## Adjusting the thickness of a film with (10-10) faces to reach a target electron affinity in ZnSe (wurtzite)

For ZnSe (wurtzite), the aim was to find the thickness of a film with (10-10) faces at which the electron affinity reaches 3.613 eV, to within 0.030 eV. The calculations were made with HSE06@PBE in GPAW 26.7.0. The calculations used crystal structures that had previously been relaxed with PBEsol. The calculations can only be carried out at 3.4, 6.9, 10.3 and 13.8 Å, so the answer is limited to these settings.

At 6.9 Å, the first calculation gave 3.433 eV. Since the value was too low and the direction was not yet known, I made a second run at 10.3 Å, obtaining 3.545 eV. That moved in the right direction but fell short, so the next run was further on, at 13.8 Å, giving 3.622 eV. With this result the target is met within the tolerance, after three runs.